The question addressed here is at which pressure the minimum direct gap of Al2SeS (P-6m2) reaches 2.298 eV, within 0.005 eV, and it is answered by PBE+D3(BJ) calculations in GPAW. Calculations are available only at 0, 1, 2 and 4 GPa, so the answer can be given only in terms of these settings.

The search begins at 2 GPa, where the calculation yields 2.270 eV. The value lies below the target, but one run alone cannot show which way to go, and a second run at 4 GPa therefore follows. It gives 2.230 eV.

From a straight line through the last two results, the target should be reached at about 0.6 GPa, and the run at the nearest available setting, 1 GPa, yields 2.297 eV. Since this agrees with the target of 2.298 eV within the tolerance, no further runs are needed.